Calculations with PET-OMAD-S in UPET 0.3.1 were run to find the share of Cu replaced by Au that brought the lattice parameter a of ScCuSi (P-62m) to 6.69 Å within 0.02 Å. Only the settings 0, 33.3, 66.7 and 100 % were available for runs.

The starting point was 0 %. The result was 6.33 Å. The initial setting was at one end of the range, and the result was too low. All remaining candidates lay on one side of it. The next run used 33.3 % and gave 6.46 Å.

By linear estimate from the two latest runs, the target lay near 92 %. The next run used 100 % and gave 6.69 Å. That value lay within the tolerance, and the search was closed.